### The maximum zone-centre phonon frequency without LO shift of crystals of space group Immm: a search for a target value

Among 8 crystals of space group Immm, we look for a maximum zone-centre phonon frequency without LO shift of 858.0 cm⁻¹. Anything within 20.0 cm⁻¹ will do. The maximum zone-centre phonon frequency without LO shift comes from PBEsol calculations in GPAW 26.7.0, done for one candidate after another. The table below lists the volume per atom for each candidate. These values come from earlier calculations.

```
candidate,volume per atom (Å³)
WB4,8.5
Ta2NbC3,11.0
Sc2InN3,11.6
Hf2GeSnO8,11.7
Sc2AlN3,10.3
Na2PtS2,19.7
AgAu2,17.0
Y2Al3N5,11.0
```

For crystals of space group Immm, past results show a trend. When the volume per atom is larger, the maximum zone-centre phonon frequency without LO shift is mostly lower. We let this guide the search. We start with Ta2NbC3. The result is 643.6 cm⁻¹. Since the value is too low, a crystal with a smaller volume per atom is chosen next. This is WB4, with 8.5 Å³, and it gives 867.7 cm⁻¹. That is our crystal. In total we made two runs.